Search among 14 crystals of space group Imm2 for a formation energy of -1.8268 eV/atom (tolerance 0.1000 eV/atom). Each candidate run separately, LDA in VASP.

Earlier calculations give the following mean nearest-neighbour distance for the candidates.

```
candidate     mean nearest-neighbour distance (Å)
ZrHf3N4                                     2.232
SrCaHf2O6                                   2.113
Ga3SbAsP                                    2.436
In2BAsP2                                    2.174
Al5SbAs2P2                                  2.432
In2S3                                       2.422
SrCaZr2O6                                   2.130
In5SbAs2P2                                  2.597
SrCaTi2O6                                   2.014
YInAg2Au2                                   2.851
Si2Ge2PbC                                   2.114
MgAl2Ga2CdO8                                1.939
AlIn2Sb2As                                  2.595
LuScAlN3                                    2.130
```

Previous results for crystals of space group Imm2: larger mean nearest-neighbour distance, mostly higher formation energy. Used to order the candidates.

Run 1, In2BAsP2: formation energy -0.0732 eV/atom. Above target. The next candidate, MgAl2Ga2CdO8, has a smaller mean nearest-neighbour distance of 1.939 Å and returns -2.6790 eV/atom. Estimate by straight line: mean nearest-neighbour distance ≈ 2.016 Å. Next SrCaTi2O6 (2.014 Å): -3.5870 eV/atom. SrCaTi2O6 moved the result away from the target, against the rule of thumb. Mean nearest-neighbour distance does not decide alone. Search continues. To bring the result up, LuScAlN3 is calculated next, with a larger mean nearest-neighbour distance of 2.130 Å. It gives -1.8751 eV/atom. This crystal fits. No further candidates checked.